Goal: among 16 crystals of space group I4mm, find one with a maximum zone-centre phonon frequency without LO shift of 962.38 cm⁻¹ (tolerance 30.00 cm⁻¹). Each candidate is calculated separately in UPET 0.3.1 at the PET-OMAD-S level. From previous calculations, the mean nearest-neighbour distance of each candidate is listed below.

| candidate | mean nearest-neighbour distance (Å) |
|---|---|
| ZrHfTiN3 | 2.1726 |
| BaGa3Pt | 2.6981 |
| Zr2Hf2TiN5 | 2.1843 |
| Hf2Nb2MoN5 | 2.1668 |
| AlCu2Ag2 | 2.5697 |
| Hf2TiNb2N5 | 2.1608 |
| LuScGaN3 | 2.1401 |
| GaCuRu | 2.5378 |
| CuAgAu | 2.6719 |
| YScBN3 | 1.6677 |
| CuAgRu | 2.6091 |
| VMoSe5 | 2.3114 |
| Ca4BiAs | 3.0721 |
| VWO5 | 1.8125 |
| BaPtSi3 | 2.6274 |
| TiWO5 | 1.8486 |

Among crystals of space group I4mm, a larger mean nearest-neighbour distance mostly goes with a lower maximum zone-centre phonon frequency without LO shift, according to earlier results. The choice follows this.

Starting with BaPtSi3, the maximum zone-centre phonon frequency without LO shift comes out at 345.12 cm⁻¹. The result is below target. Next comes VWO5, whose mean nearest-neighbour distance is smaller at 1.8125 Å, and it gives 965.41 cm⁻¹. This is the crystal that was looked for, so the search stops here.